Suppose we want the in-plane stress of Mg2SiSnN4 (I-4) to be 1.5 GPa, give or take 0.3 GPa. What biaxial strain in the (100) plane is needed? Calculations with PBE, using VASP 6.6.1, will tell us. We are limited to a fixed set of settings here, namely -1.5, -0.75, +0.75 and +1.5 %, so no other values can be chosen.

Starting at -1.5 %, we obtain -3.4 GPa. At the moment the value is too low. It helps to recall that more stretching needs more tensile stress. Following this, we choose +0.75 %, and the result is 1.6 GPa.

That is close enough to the target of 1.5 GPa, and we can stop. An interpolation between the runs suggests that exactly 1.5 GPa lies at about +0.705 %.